The target was a shear modulus of 46 GPa, within 3 GPa. The candidates were 9 crystals of space group Cm. I calculated one at a time, with PET-OMat-S in UPET 0.3.1. Below is what earlier calculations give for the volume per atom of each candidate.

| candidate | volume per atom (Å³) |
|---|---|
| Si2Ge5Sn5 | 28.082 |
| Al2Ga6PN7 | 12.426 |
| YSc4InN6 | 12.325 |
| Mg6Te4SeS | 24.198 |
| Zn2Cd3HgS6 | 24.198 |
| AlIn4SbAs5P | 28.787 |
| GaIn3Sb3As | 33.006 |
| Si3GeSn | 23.771 |
| TaVP2O10 | 13.010 |

Earlier results help here. For crystals of space group Cm, those with a larger volume per atom mostly show a lower shear modulus. So the volume per atom guides the search. The first run was for GaIn3Sb3As. It gave a shear modulus of 22 GPa. The value was too low, so the next candidate needed a smaller volume per atom. Si2Ge5Sn5 has 28.082 Å³. Its result was 30 GPa. Too low. Next was Mg6Te4SeS, with a smaller volume per atom of 24.198 Å³. The result was 33 GPa. That falls short. A crystal with a smaller volume per atom should help, so I ran Si3GeSn, whose volume per atom is 23.771 Å³. It gave 44 GPa. This one fits, so I stopped here.